Matching the band gap of SiO2 (P3_221) to a target value through the thickness of a film with (0001) faces

The thickness of a film with (0001) faces at which the band gap of SiO2 (P3_221) reaches 3.952 eV, within 0.010 eV, is sought by calculations with PBEsol+D3(BJ) in GPAW 26.7.0. Relaxation of the structures had been carried out beforehand with PBEsol. No settings other than 5.5, 9.1, 12.7 and 16.4 Å were considered in the runs.

A first run at 12.7 Å gives 3.918 eV.

This is too low, and the direction of the required change is not known from one run, so a second run is made at 5.5 Å. It gives 3.675 eV.

A step in the wrong direction was made, and the search therefore continues at 16.4 Å, on the other side, giving 3.949 eV.

The target is thus met within the tolerance after three runs.